**Target density for GeO2 (P3_121): scan of biaxial strain in the (0001) plane**

Sought: the biaxial strain in the (0001) plane at which GeO2 (P3_121) has a density of 4.54 g/cm³, within 0.02 g/cm³. Calculations with LDA in GPAW 26.7.0. Runs are possible only at -1.2, 0, +1.2 and +2.4 %.

At +2.4 %: 4.32 g/cm³. As stretching a crystal usually lowers its density, a value that is too low points to 0 %. That run gives 4.49 g/cm³.

By a straight line through the last two runs, the target lies at about −0.7 %. Run at −1.2 %, the nearest available: 4.57 g/cm³. Search ended without a match. Results for the adjacent settings −1.2 % and 0 % enclose 4.54 g/cm³ but are outside tolerance. −1.2 % comes closest with 4.57 g/cm³, and a straight line between the two crosses the target near −0.7 %.